For IrRe3 (I4/mmm), the biaxial strain in the (001) plane is sought at which the density of states near the Fermi level amounts to 0.752 states/eV per atom, with a tolerance of 0.005 states/eV per atom. Calculations with MS2 in VASP serve to find it. Relaxation of the crystal structures had been carried out with r2SCAN before the present calculations were made. The settings open to calculation are restricted to -2, -1, 0, +1 and +2 %.

A value of 0.713 states/eV per atom results from the first run, at -2 %.

The first run was made at the outermost setting available, and the value it gave lies below the target. Only settings on one side therefore remain, and the next run is made at -1 %, which gives 0.720 states/eV per atom.

The direction of the last step was correct, but its size was too small. At +1 %, further along, 0.762 states/eV per atom is obtained.

The target lies between the results at -1 % and +1 %, so the next run is made at 0 %, between the two. It gives 0.736 states/eV per atom.

The target of 0.752 states/eV per atom lies between the results for the neighbouring settings 0 % and +1 %, but neither result falls within the tolerance. The closest is obtained at +1 %, with 0.762 states/eV per atom. A linear interpolation between the two results reaches the target at about +0.6 %.